The ionisation energy of films with (100) faces that contain oxygen: finding a match to a target

Which of 12 films with (100) faces that contain oxygen has an ionisation energy of 6.91 eV, within 0.05 eV? The ionisation energy is calculated with PW91 in VASP, one candidate at a time. Relaxation of the structures was done separately, with PBEsol. Earlier calculations give the band gap of each candidate:

```
candidate       crystal structure    film  band gap (eV)
AlNO4(100)                   P2_1  11.6 Å          1.991
HfTiO4(100)                 I-4m2   7.8 Å          3.006
Ba2CaB2O6(100)               C2/m  12.6 Å          2.965
TiO2(100)                  rutile   9.2 Å          2.402
Sc2O3(100)                   C2/m  22.6 Å          3.795
ZrTiO4(100)                  Pmma   9.7 Å          2.210
ZrHfO4(100)                  P2_1  10.1 Å          3.425
SiGeN2O(100)                 P2_1   9.6 Å          2.901
SnO2(100)                  rutile   4.8 Å          1.888
ZrO2(100)                  Pca2_1  10.5 Å          3.607
SnSiO4(100)               P-42_1m   8.9 Å          1.992
SiO2(100)                P4_12_12  10.1 Å          2.569
```

The choice is guided by earlier results for films with (100) faces that contain oxygen: where the band gap is larger, values of ionisation energy are mostly lower. Calculated first, SiO2(100) gives 7.82 eV. The value is too high, so HfTiO4(100) is tried next for its larger band gap of 3.006 eV. It gives 6.88 eV. The search therefore ends here with the crystal sought.